Target lattice parameter c for Hf4CN (Cmmm) and the share of Hf replaced by V that yields it

This entry searches for the share of Hf replaced by V at which Hf4CN (Cmmm) has a lattice parameter c of 3.2630 Å, within 0.0050 Å. All runs use PET-OMat-S in UPET. Runs are available only at 0, 6.25, 12.5 and 25 %.

First run: 0 %, giving 3.3099 Å.

The first run used the setting at the end of the range, and its value was too high. Only settings on one side remain. The next run uses 12.5 % and gives 3.2636 Å. That is close enough to 3.2630 Å. Search done after two runs.